Here the volume per atom of In8TeSe6S (Cm) should come out at 30.2 Å³, within 0.1 Å³. The unknown is the biaxial strain in the (100) plane. We search for it with PET-MAD-S 1.6+D3(BJ) runs in UPET 0.3.1. Bear in mind that the runs are limited to -1.6, -0.8, 0, +0.8 and +1.6 %.

The first run is at +0.8 %. It gives 29.9 Å³.
The result so far is too low. Physics gives a guide here: stretching a crystal usually gives it more volume. Following it, we choose +1.6 % and obtain 30.2 Å³.
This is within the tolerance, so the search ends.